**Matching a required minimum optical phonon frequency of ZnHgSeS (P3m1) through the biaxial strain in the (10-10) plane**

This search looked for the biaxial strain in the (10-10) plane that gave ZnHgSeS (P3m1) a minimum optical phonon frequency of 29.6 cm⁻¹, within 0.4 cm⁻¹. The minimum optical phonon frequency was calculated with PBEsol, using GPAW 26.7.0. Runs were possible only at the settings -4.5, -3, -1.5 and 0 %, so the calculations were limited to these values.

At -1.5 %, the first calculation gave 32.4 cm⁻¹. The value was above the target. Since one run could not show the direction, a second run was made at -4.5 %, which gave 26.6 cm⁻¹. A linear estimate from the last two runs put the target at about -2.9 %. The closest setting available was -3 %, and the run there gave 29.7 cm⁻¹. This result was close enough to the target of 29.6 cm⁻¹, and the search was stopped after three runs.

All the runs described above are listed in the table below, in the order in which they were carried out.

| strain (%) | min. optical phonon at Γ (cm⁻¹) |
|---|---|
| -1.5 | 32.4 |
| -4.5 | 26.6 |
| -3 | 29.7 |